We have 11 crystals of space group I4/mmm and want the one whose density is 16.024 g/cm³, give or take 0.200 g/cm³. Using PBE in GPAW 26.7.0, we compute the density candidate by candidate.

Each candidate's mean atomic mass is known in advance, and the table lists it.

```
candidate  mean atomic mass (u)
Zr2TaC3                    66.6
TiAl2                      33.9
Bi2SeO2                   105.8
TlNi2Se2                   95.9
SrAl2Ga2                   56.2
LaRh2Ge2                   98.0
LuZrSb                    129.3
Ta                        180.9
Cd2SnF6                    50.8
KFe2As2                    60.1
Re2MoO9                    51.0
```

The choice is guided by earlier results for crystals of space group I4/mmm, in which those with a higher mean atomic mass mostly have a higher density. We begin with LaRh2Ge2, which gives 8.549 g/cm³. The value is too low. Going to a higher mean atomic mass, the next candidate is Ta at 180.9 u, giving 16.122 g/cm³. Close enough to 16.024 g/cm³. This crystal is the one we were after.